The question was which of 10 crystals that contain lead would give a maximum zone-centre phonon frequency without LO shift of 207.3 cm⁻¹, with a tolerance of 20.0 cm⁻¹. Candidates were calculated one after the other with SevenNet-l3i5 in SevenNet 0.13.0. We started from the volume per atom of the candidates, which earlier calculations had already provided, as given below.

```
candidate,volume per atom (Å³)
ZnAl2PbO6 (P-6m2),11.91
HfRuPb2O6 (P4/mmm),13.55
GdAgPb (P6_3/mmc),25.66
HfTiPb2O6 (Fm-3m),13.38
Ge3Pb (P-4m2),28.33
SiSn2Pb (R3m),34.25
In2Pb3O5F2 (I4/mmm),16.46
Ru4SiPb (P-6m2),15.16
CdPbSeS (P4/mmm),25.64
Ba2PbBiS6 (C2/m),27.99
```

Earlier results for crystals that contain lead showed that those with a larger volume per atom mostly had a lower maximum zone-centre phonon frequency without LO shift, and this guided the choice of candidates.

The first candidate was Ba2PbBiS6, whose maximum zone-centre phonon frequency without LO shift came out at 254.5 cm⁻¹. With the result too high, we chose Ge3Pb, whose volume per atom of 28.33 Å³ was larger. Its calculation gave 213.7 cm⁻¹. That result matched 207.3 cm⁻¹ within the tolerance, so the search stopped after two runs.